At which strain along [111] under uniaxial stress does the volume per atom of BaTiO3 (cubic perovskite) reach 12.265 Å³, within 0.010 Å³? I answer this with PBEsol calculations in the unnamed plane-wave code. In this workflow I am limited to the settings -3.6, -2.4, -1.2 and 0 %.

I start at -1.2 %, which gives 12.429 Å³. The value so far is too high. Since stretching a crystal usually gives it more volume, I moved to -3.6 %, which gave 12.264 Å³. The value is within the tolerance, which completes the search in two runs. Between the runs, the value would pass exactly 12.265 Å³ near -3.59 %.